### Target band gap in sheets that contain bromine

Which of 9 sheets that contain bromine has a band gap of 1.428 eV within 0.060 eV? Candidates calculated in turn with rev-vdW-DF2 using VASP. Known values of mean nearest-neighbour distance from previous calculations, per candidate:

| candidate | form | mean nearest-neighbour distance (Å) |
|---|---|---|
| CoSBr | 4 layers | 2.287 |
| CrGaS2Br2 | 2 layers | 2.453 |
| PdBr2 | 3 layers | 2.642 |
| ZrPbBr6 | 3 layers | 2.692 |
| CrBr3 | 2 layers | 2.502 |
| AlCuPBr | 2 layers | 2.368 |
| Cr2SbIBr2 | single layer | 2.592 |
| In2BrCl | 2 layers | 2.941 |
| Ag2IBr | parallel, I over a hollow | 2.785 |

Earlier results for sheets that contain bromine show that a larger mean nearest-neighbour distance mostly goes with a larger band gap. This guides the choice of candidates here.

First candidate: Cr2SbIBr2. Band gap: 0.000 eV.

This is too low, so the next candidate has a larger mean nearest-neighbour distance: In2BrCl, with 2.941 Å. It gives 1.452 eV.

This crystal fits. No further candidates checked.